# Search over biaxial strain in the (11-20) plane for a chosen band gap of Si4SnC5 (P3m1)

We want the biaxial strain in the (11-20) plane at which Si4SnC5 (P3m1) has a band gap of 0.552 eV, to within 0.008 eV. To find it we run PBE in CP2K at several settings. Only 0, +0.5, +1 and +1.5 % are available as settings for a run.

The first run, at +1.5 %, gives 0.536 eV. The first run sat at one end of the available range and came out too low, so only settings on one side remain. The next run uses +0.5 % and gives 0.619 eV.

The target lies between the results at +0.5 % and +1.5 %, so the next run is at +1 %, between the two. It gives 0.577 eV. We stop here with no setting that works. The results for +1 % and +1.5 % lie on either side of 0.552 eV, and these two settings are next to each other, so there is nothing in between to try. Neither is within the tolerance. The closest is +1.5 %, giving 0.536 eV, and a straight line between the two results crosses the target at about +1.30 %.

Below is the full list of runs, in the same order as they were made.

| strain (%) | band gap (eV) |
|---|---|
| 1.5 | 0.536 |
| 0.5 | 0.619 |
| 1 | 0.577 |